### Crystals of four elements: selection by estimated Vickers hardness

Search among 9 crystals of four elements for an estimated Vickers hardness of 5.32 GPa (tolerance 0.10 GPa). Each candidate run separately, PET-OMat-S in UPET.

Known values of volume per atom from previous calculations, per candidate:

```
candidate	volume per atom (Å³)
Ga2InSbP2 (I-4m2)	25.653
Al4GaAsP4 (Cm)	21.382
AlGa4P3N2 (R3m)	16.784
SiGeSnN4 (P2_1/m)	13.325
Al2Ga2SbAs3 (Cm)	25.125
GaIn2As2P (P3m1)	26.618
AlGa6SbAs6 (Cm)	24.663
Al6Sb2As3P (C2)	25.142
AlGa2P2N (I-4m2)	17.490
```

Among crystals of four elements, those with a larger volume per atom have mostly had a lower estimated Vickers hardness in earlier results, so the search uses volume per atom as a guide. Al2Ga2SbAs3 first. Result 5.47 GPa. Above target. The next candidate, Ga2InSbP2, has a larger volume per atom of 25.653 Å³ and returns 5.03 GPa. This is too low, so the next candidate has a smaller volume per atom: Al6Sb2As3P, with 25.142 Å³. It gives 5.28 GPa. Accepted as the crystal looked for. Total: three runs.